The aim of this series is to determine at which strain along [0001] under uniaxial stress the uniaxial stress of BaSi2 (CdI2 type) reaches -1.989 GPa, within 0.200 GPa. Calculations with HSE06 in the unnamed plane-wave code are used to answer this. The runs are restricted to -2.4, -1.2, +1.2 and +2.4 %, and no other settings are available.

The initial run was made at +2.4 % and produced 1.863 GPa. Because more stretching needs more tensile stress, a value that is too high indicates which side of the range to pursue. The run at -1.2 % was chosen on that basis and yields -0.963 GPa. A linear estimate from the last two results places the target at about -2.5 %. The run was made at -2.4 %, the closest setting available, and yielded -1.959 GPa. This lies within the tolerance of the target, and the search is concluded after three runs.

The following table records each of these runs in the sequence in which it was performed.

\begin{tabular}{lr}
\hline
strain (\%) & uniaxial stress (GPa) \\
\hline
2.4 & 1.863 \\
-1.2 & -0.963 \\
-2.4 & -1.959 \\
\hline
\end{tabular}